Identifying a crystal with a prescribed ionisation energy among films that contain magnesium

We searched among 13 films that contain magnesium for one with an ionisation energy of 4.632 eV, within 0.080 eV, calculating the ionisation energy with PBEsol in VASP for one candidate at a time. The candidates and their band gap, taken from earlier calculations, are summarised in the following table.

```
candidate         crystal structure    film  band gap (eV)
Mg4HgTe5(100)                   I-4   5.1 Å           1.92
MgZn2O3(11-20)                 P3m1   9.7 Å           1.59
Mg2CdO3(110)                 I4/mmm   4.4 Å           1.40
MgTaNbO6(001)               P-42_1m   9.2 Å           1.80
MgSiO3(100)                    C2/m  20.7 Å           3.28
MgCd4Se4S(100)                 Imm2   8.5 Å           1.54
MgO(110)                  rock salt   4.5 Å           1.30
MgSiN2(11-20)                   R3m   6.2 Å           1.69
MgAlGaO4(11-20)                 R3m   6.3 Å           2.57
Mg2ZnSe2S(100)               Cmc2_1  18.5 Å           2.50
MgBeO2(11-20)                  P3m1   4.5 Å           3.32
MgZn2Te2Se(010)                Imm2   4.3 Å           1.76
MgCd4Te3Se2(100)              I-4m2   6.7 Å           1.35
```

Earlier results for films that contain magnesium link a larger band gap to a higher ionisation energy in most cases, and this tendency served as a guide in choosing among them.

The search started with Mg2ZnSe2S(100), whose ionisation energy comes out as 6.058 eV. This is above the target, so we turned to a crystal with a smaller band gap, namely MgO(110) (1.30 eV), which gives 4.475 eV. Going by a linear estimate through the last two results, the target lies at a band gap near 1.42 eV. Among the remaining crystals, Mg2CdO3(110) is closest with 1.40 eV, and it gives 4.652 eV. Its value matches the target of 4.632 eV within the tolerance, so this is the crystal that was sought.